### La2AuIrSi2 (Imm2): density against strain along [100] under uniaxial stress

Which strain along [100] under uniaxial stress gives La2AuIrSi2 (Imm2) a density of 9.15 g/cm³, within 0.01 g/cm³? This is found by calculation, with PBEsol in VASP 6.6.1. No setting other than -3, -1.5, 0, +1.5 and +3 % can be run.

A first run is made at -3 %. It gives 9.24 g/cm³. The value so far is too high. Since stretching a crystal usually lowers its density, the next setting is -1.5 %, on the side this points to. It gives 9.19 g/cm³. The last two runs, joined by a straight line, point to about -0.3 %. The run is made at 0 %, the nearest setting, and gives 9.13 g/cm³. No setting meets the tolerance. The target of 9.15 g/cm³ lies between the results for -1.5 % and 0 %, which are neighbouring settings, but neither is close enough. The nearer is 0 %, at 9.13 g/cm³. A straight line between the two results reaches 9.15 g/cm³ at about -0.5 %.